# The Debye temperature across crystals of the CsCl type and a match to the target

The question was which of these 13 crystals of the CsCl type reaches a Debye temperature of 387.02 K, give or take 10.00 K. I worked through them one by one with PBE in CP2K.

From earlier calculations, the volume per atom of each candidate is already known:

```
candidate  volume per atom (Å³)
PtGe                       16.3
NbMo                       17.0
HfRu                       17.1
YAu                        23.4
VMn                        12.0
TiRu                       14.6
ZrRu                       17.6
YCu                        21.2
FeCo                       11.6
LiPt                       12.9
MgAu                       18.2
AlPd                       14.7
RuGe                       14.2
```

For crystals of the CsCl type, previous results suggest that a larger volume per atom tends to mean a lower Debye temperature, and I picked candidates accordingly. I began with HfRu and found a Debye temperature of 343.87 K. Too low. Next I took NbMo, whose volume per atom is smaller (17.0 Å³), and got 385.12 K. That makes this the crystal I was after, matching 387.02 K closely enough.